# Step by step: screening crystals that contain molybdenum for their mean nearest-neighbour distance

Which of 10 crystals that contain molybdenum has a mean nearest-neighbour distance of 2.616 Å, within 0.020 Å? We calculate the mean nearest-neighbour distance with revTPSS in VASP 6.6.1, one candidate at a time. The table below gives the mean atomic mass of each candidate, which we know beforehand.

| candidate | structure | mean atomic mass (u) |
|---|---|---|
| MoB | I4_1/amd | 53 |
| AlMoN2 | P-3m1 | 38 |
| Ti2VMoSi4 | Pmmm | 44 |
| TaWMoAs3 | P3m1 | 114 |
| WMo6C7 | P-6m2 | 60 |
| WMoO6 | P4mm | 47 |
| TaMoC2 | P-3m1 | 75 |
| TiMo | P4/mmm | 72 |
| Mo2AlC | P6_3/mmc | 58 |
| W2MoSi3Ge3 | I4mm | 85 |

A useful pattern from earlier results: among crystals that contain molybdenum, a higher mean atomic mass mostly comes with a larger mean nearest-neighbour distance. We will use this as a guide.

1. Starting with Ti2VMoSi4, we get a mean nearest-neighbour distance of 2.519 Å.
2. To bring the value up toward the target, we try MoB, with a higher mean atomic mass of 53 u. The result is 2.089 Å.
3. This is a reminder that a rule of thumb can fail: MoB took us further from the target. The mean atomic mass is not the only factor, so we keep searching. Since the value falls short, we look for a higher mean atomic mass. W2MoSi3Ge3 has 85 u, and its result is 2.611 Å.

This crystal matches the target closely enough, and the search is complete.